For Ga3AlAs4 (Cm), the aim is to locate the biaxial strain in the (001) plane at which the volume per atom equals 23.682 Å³ within 0.030 Å³. The runs below were done with MACE-MPA-0 in MACE. Calculations for this entry are available only at -1, -0.5, 0, +0.5 and +1 %.

The search begins at -0.5 %, where the result is 23.448 Å³. The value so far is too low, and since stretching a crystal usually gives it more volume, the next setting to try is 0 %, which gives 23.573 Å³. A linear estimate from the last two results puts the target near +0.44 %, so the next run is at +0.5 %, the closest setting available, and gives 23.700 Å³. This result lies within the tolerance, and the search ends.